### Looking among crystals that contain vanadium for one with a given transverse speed of sound

Among 13 crystals that contain vanadium, I looked for one with a transverse speed of sound of 3.306 km/s (within 0.100 km/s), calculating the candidates one after another with PBEsol in CP2K 2026.2.

Earlier calculations already give the volume per atom for every candidate, as listed here:

| candidate | structure | volume per atom (Å³) |
|---|---|---|
| Zr3VC4 | Pm-3m | 11.805 |
| VCoSn | half-Heusler | 16.112 |
| VB2 | P6/mmm | 7.707 |
| Ti2TaVSi4 | Pmmm | 14.181 |
| VCoSi | half-Heusler | 12.891 |
| V2FeW | Heusler | 12.838 |
| VRuSb | half-Heusler | 18.128 |
| VFeP | half-Heusler | 12.387 |
| VN | rock salt | 8.523 |
| VAlFe2 | Heusler | 11.288 |
| VNiSb | half-Heusler | 16.832 |
| V2FeMo | Heusler | 12.726 |
| VNiAs | half-Heusler | 14.395 |

The choice of candidates is guided by earlier results for crystals that contain vanadium, in which a larger volume per atom has mostly gone together with a lower transverse speed of sound.

The first candidate is VCoSi, and its transverse speed of sound comes out at 4.381 km/s. That is too high, so the next candidate should have a volume per atom that is larger: VNiAs, with 14.395 Å³. It gives 2.437 km/s. Drawing a straight line through the two most recent results suggests a volume per atom near 13.723 Å³, so the next candidate is Ti2TaVSi4, with 14.181 Å³, which yields 3.359 km/s. This is the crystal we were looking for, so the search stops here.